### Screening crystals that contain beryllium by maximum zone-centre phonon frequency without LO shift

The task is to find which of 15 crystals that contain beryllium comes to a maximum zone-centre phonon frequency without LO shift of 299 cm⁻¹, allowing 10 cm⁻¹. The candidates are calculated with PET-OMAD-S in UPET, one at a time.

The following table shows the mean nearest-neighbour distance of the candidates, which is known from earlier calculations.

| candidate | structure | mean nearest-neighbour distance (Å) |
|---|---|---|
| ZnBeCdTe3 | P3m1 | 2.56 |
| BeCd2SeS2 | P3m1 | 2.33 |
| Be3CdSe2S2 | P3m1 | 2.17 |
| BeCd2HgS4 | Pm | 2.31 |
| BePd2 | I4/mmm | 2.39 |
| Zn4BeTe5 | I-4m2 | 2.58 |
| LaBe | CsCl type | 3.06 |
| BeSO4 | I-4 | 1.50 |
| BeSe | zinc blende | 2.22 |
| LiBe2CdGe | P4/nmm | 2.51 |
| Be2Si | antifluorite | 2.28 |
| BeCd5Se6 | P-3m1 | 2.73 |
| Be2TeSe | I-42d | 2.29 |
| BeCd4Te3Se2 | Cm | 2.55 |
| Be3CdSe3S | R3m | 2.24 |

Among crystals that contain beryllium, the maximum zone-centre phonon frequency without LO shift has mostly been found to decrease as the mean nearest-neighbour distance becomes larger in earlier results, so this helped decide which candidate to try next. For the first candidate, ZnBeCdTe3, the calculated maximum zone-centre phonon frequency without LO shift is 467 cm⁻¹. The value is too high. The next choice is therefore BeCd5Se6, which has a larger mean nearest-neighbour distance of 2.73 Å, and its result is 320 cm⁻¹. Since the result is above the target, a crystal with a larger mean nearest-neighbour distance is chosen next. This is LaBe, whose mean nearest-neighbour distance is 3.06 Å, and it gives 292 cm⁻¹. This matches the target of 299 cm⁻¹ within the tolerance, so the search among the crystals ends here.